**Candidates from crystals that contain cadmium with a prescribed Debye temperature**

This section describes a search among 14 crystals that contain cadmium for a Debye temperature of 276 K (tolerance 5 K). Candidates were calculated sequentially with r2SCAN in the unnamed plane-wave code.

Known values of mean atomic mass for the candidates are collected in the table below.

```json
[
  {"candidate": "Cd5HgSeS5", "structure": "P31m", "mean atomic mass (u)": 83.5},
  {"candidate": "Zn3CdTe3Se", "structure": "P3m1", "mean atomic mass (u)": 96.3},
  {"candidate": "GaCdCuS3", "structure": "Cm", "mean atomic mass (u)": 57.0},
  {"candidate": "ZnCd2Co6Si3", "structure": "Cmmm", "mean atomic mass (u)": 60.7},
  {"candidate": "Cd5HgSe3S3", "structure": "P3m1", "mean atomic mass (u)": 91.3},
  {"candidate": "GaCd3C", "structure": "Pm-3m", "mean atomic mass (u)": 83.8},
  {"candidate": "ZnCdSeS", "structure": "Pmm2", "mean atomic mass (u)": 72.2},
  {"candidate": "CdTe", "structure": "wurtzite", "mean atomic mass (u)": 120.0},
  {"candidate": "GaCd2CuS4", "structure": "I-42m", "mean atomic mass (u)": 60.8},
  {"candidate": "ZnCdO2", "structure": "R3m", "mean atomic mass (u)": 52.4},
  {"candidate": "MgCdSe2", "structure": "P-4m2", "mean atomic mass (u)": 73.7},
  {"candidate": "Cd4TeSe3", "structure": "P3m1", "mean atomic mass (u)": 101.8},
  {"candidate": "YCd3", "structure": "Fm-3m", "mean atomic mass (u)": 106.5},
  {"candidate": "ZnCdHgSe3", "structure": "P3m1", "mean atomic mass (u)": 102.5}
]
```

Previous results for crystals that contain cadmium show a general tendency for the Debye temperature to be lower when the mean atomic mass is higher, and candidates were chosen with this in mind. We began with CdTe, obtaining a Debye temperature of 159 K. This is too low, so a crystal with a lower mean atomic mass was chosen next: Cd5HgSe3S3, with a mean atomic mass of 91.3 u. It gives 188 K. As the result falls short of the target, we turned to MgCdSe2, whose mean atomic mass is lower (73.7 u). The calculated value is 213 K. Being below the target, this result points to a lower mean atomic mass. GaCdCuS3, with 57.0 u, was therefore calculated next and gives 298 K. From the last two results, a linear estimate gives a mean atomic mass of approximately 61.3 u. Among the candidates not yet calculated, GaCd2CuS4 (60.8 u) is nearest, and its value is 274 K. Its value matches the target of 276 K within the tolerance, so this is the crystal being looked for.